We look for the thickness of a film with (110) faces at which TiCo (CsCl type) has a maximum atomic spin moment of -0.02 μB. A result within 0.04 μB of this counts as a match. All runs use PBE in VASP 6.6.1. The settings available to us are limited to 4.2, 6.3, 8.4 and 10.5 Å, so the search has to stay within these values.

As a starting point we choose 8.4 Å, and the calculation gives 0.63 μB.

The result is higher than we want, but one run cannot tell us the direction to take. We therefore make a second run at 10.5 Å, which gives 0.81 μB.

That step moved us away from the target. So we turn around and try 6.3 Å, on the other side, which gives 0.43 μB.

We moved in the right direction, but not far enough. So we go on to 4.2 Å and get 0.00 μB.

That result lies within the tolerance, and we can stop here. The search took four runs.